**CaCoNiAs2 (I-4m2): strain normal to the plane against biaxial strain in the (110) plane**

Which biaxial strain in the (110) plane brings the strain normal to the plane of CaCoNiAs2 (I-4m2) to 2.270 %, within 0.200 %? MACE-MPA-0 calculations in MACE give the answer. Settings are limited to -2, -1, +1 and +2 %.

At -1 %, the first run gives 1.047 %. The current result is too low. This points to -2 %, because a crystal that is stretched in a plane usually gets thinner across it, and the run at -2 % gives 2.275 %. The result is within tolerance, which ends the search after two runs.